## Exercise: choosing among crystals that contain cadmium by effective electron mass

Task: search 10 crystals that contain cadmium for an effective electron mass of 0.055 mₑ within 0.009 mₑ, running PBEsol in VASP 6.6.1 for one candidate at a time.

Start from minimum direct gap, known for each candidate from earlier calculations.

```
candidate	structure	minimum direct gap (eV)
MgCdSn2O6	Pmn2_1	1.576
Zn2Cd3Te5	R3m	0.680
CdPbSe2	P-4m2	1.057
Cd8Te7Se	Pmm2	0.520
Cd4SiSnO8	C2/m	0.314
Al2CdTe2Se2	C2	1.519
Zn3CdTe3Se	Pmm2	0.910
MgZn2CdSe4	P3m1	0.948
MgZnCdO3	P-3m1	0.944
Ga4CdSnO8	F-43m	1.508
```

Earlier results for crystals that contain cadmium show minimum direct gap and effective electron mass mostly rising together: a larger minimum direct gap, a larger effective electron mass. The next candidate is chosen accordingly.

Candidate 1 is Al2CdTe2Se2, which gives 0.186 mₑ.

Too high, so the next pick has a smaller minimum direct gap: CdPbSe2, 1.057 eV, giving 0.290 mₑ.

The value for CdPbSe2 is further off than before, against the rule of thumb. Minimum direct gap is not all that matters, and the search continues. Since the value is too high, Cd8Te7Se follows, its minimum direct gap being smaller at 0.520 eV. It yields 0.051 mₑ.

The search ends here: this crystal is the one sought, after three runs.